We want to find the number of layers at which CdBr2 (R-3m) attains a minimum direct gap of 3.75 eV, to within 0.02 eV. This is done with a series of calculations using r2SCAN+D3(BJ) in GPAW. In answering it, we can draw only on calculations at 1, 2, 3 and 5 layers, the settings at which runs are possible.

The search opens with a run at 5 layers, and the result is 3.56 eV. The first run already used a setting at one end of the available range, and its value came out too low. Only settings on one side of it are therefore left to try, so the search moves on to 3 layers, which gives 3.64 eV. The direction was correct but the step not large enough, so we continue to 2 layers, which gives 3.74 eV. With this result inside the tolerance, the search stops, having taken three runs in total.